The aim is to find the pressure at which CdS (wurtzite) reaches a band gap of 1.170 eV, to within 0.006 eV. We use WC calculations, run in Elk 10.4.9. Before these calculations, all structures were relaxed with PBEsol. Calculations are only available at the following settings: 0, 1, 2 and 4 GPa.

To begin with, we calculate at 1 GPa and get 1.084 eV.
We are below the target but do not yet know which way to go, so we also run at 4 GPa. That gives 1.171 eV.
That is inside the tolerance for a target of 1.170 eV, so we stop after two runs.
Between the runs, an interpolation puts exactly 1.170 eV at roughly 3.97 GPa.